**Setting biaxial strain in the plane normal to [001] to reach a given minimum direct gap in AlN (zinc blende)**

AlN (zinc blende): vary biaxial strain in the plane normal to [001] until the minimum direct gap is 4.20 eV (tolerance 0.01 eV). Calculated with PBEsol using the unnamed plane-wave code. Runs are available only at -3, -2.5, -2, -1.5, -1, -0.5, 0, +0.5, +1, +1.5, +2, +2.5 and +3 %.

Start at -1.5 %. Result: 4.13 eV. Below target, direction unknown from one point. Second run at +1 % gives 3.93 eV.

Estimate by straight line: -2.38 %. Next run at -2.5 %: 4.18 eV. A line through the last two results gives about -2.78 %. Nearest setting is -3 %, result 4.21 eV. This is within the tolerance around the target of 4.20 eV, so the search ends here after four runs.